Calculations with CHGNet 0.3.0 in the chgnet package are used to search 12 films with (0001) faces for one with a surface energy of 1.415 J/m², within 0.060 J/m². Only one candidate is calculated at a time.

For each candidate, the mean nearest-neighbour distance has been calculated previously. These values are collected in the table.

```
candidate     crystal structure    film  mean nearest-neighbour distance (Å)
Cs(0001)                    hcp  13.2 Å                               5.5031
Ti(0001)                    hcp  11.5 Å                               2.7819
Sb(0001)                   R-3m  11.0 Å                               2.9022
Fe3Co2(0001)               R-3m   8.2 Å                               2.3739
Al(0001)               P6_3/mmc   6.9 Å                               2.8378
Fe3Mo(0001)            P6_3/mmc   8.1 Å                               2.4927
Mn3Ir(0001)            P6_3/mmc   6.0 Å                               2.5136
Zn(0001)                    hcp  10.2 Å                               2.6644
NbGe2(0001)              P6_222   4.5 Å                               2.6637
Mg2Au3(0001)              P-3m1  11.2 Å                               2.7433
Mn3Sn(0001)            P6_3/mmc   8.6 Å                               2.6755
SiO2(0001)               P3_221   5.5 Å                               1.5793
```

For films with (0001) faces, earlier results indicate that the surface energy is mostly lower where the mean nearest-neighbour distance is larger. This trend is used in choosing the next candidate. The search is begun with Fe3Co2(0001), for which 1.583 J/m² is obtained. Since the result exceeds the target, the next candidate should have a larger mean nearest-neighbour distance. NbGe2(0001) is chosen (2.6637 Å), and 0.738 J/m² is obtained. Drawing a straight line through the two most recent results places the target near a mean nearest-neighbour distance of 2.4315 Å. The candidate closest to this is Fe3Mo(0001) (2.4927 Å), which yields 1.457 J/m². The crystal sought has thus been found, after three runs.